The task is set for GdScO3 (Pnma). At which strain along [100] under uniaxial stress does its density come to 6.46 g/cm³, within 0.01 g/cm³? Calculations with PBE in VASP 6.6.1 are used to answer this. No settings other than -3, -1.5, 0, +1.5 and +3 % can be used for the runs.

The first run is made at -1.5 %. It gives 6.52 g/cm³. The present value is too high. The side to search is set by a known relation: stretching a crystal usually lowers its density. Accordingly 0 % is used. It yields 6.49 g/cm³.

From a linear estimate, the target is expected near +1.5 %. So +1.5 % is used, as the closest setting. The result is 6.46 g/cm³. The target of 6.46 g/cm³ is met at +1.5 %, with 6.46 g/cm³. All together, three runs were needed.

A summary of every run is given in the following table, in the order of calculation.

```
strain (%),density (g/cm³)
-1.5,6.52
0,6.49
1.5,6.46
```